### Biaxial strain in the (001) plane required for a given density of Hf2Al3Cu (Cm)

This memo describes a search for the biaxial strain in the (001) plane at which Hf2Al3Cu (Cm) has a density of 8.41 g/cm³, with a tolerance of 0.02 g/cm³. The calculations use PBEsol in VASP. Only the following settings can be evaluated: -3, -2, -1 and 0 %.

The first run, at -1 %, gives 8.46 g/cm³. The value so far is too high. Since stretching a crystal usually lowers its density, the next run uses 0 %, which gives 8.34 g/cm³. Although the results for -1 % and 0 % enclose the target of 8.41 g/cm³, neither lies within the tolerance, and no setting between them is available. The closest result is 8.46 g/cm³, obtained with -1 %. A linear estimate puts the required setting at about -0.6 %.